Using PBE in GPAW, runs at several settings of biaxial strain in the (100) plane are made until the volume per atom of RbMnTe2 (I-4m2) lies within 0.060 Å³ of 36.598 Å³. The setting must be one of 0, +1, +2 and +3 %, as no other runs are possible.

To begin, 0 % is tried, giving 35.281 Å³. Here the value is too low. It is known that stretching a crystal usually gives it more volume, so +2 % is chosen next. The run gives 36.120 Å³. A straight line through the last two runs reaches the target at about +3.1 %. The nearest available setting is +3 %, which gives 36.579 Å³. Here the result meets the target of 36.598 Å³ within the tolerance, and the search is finished.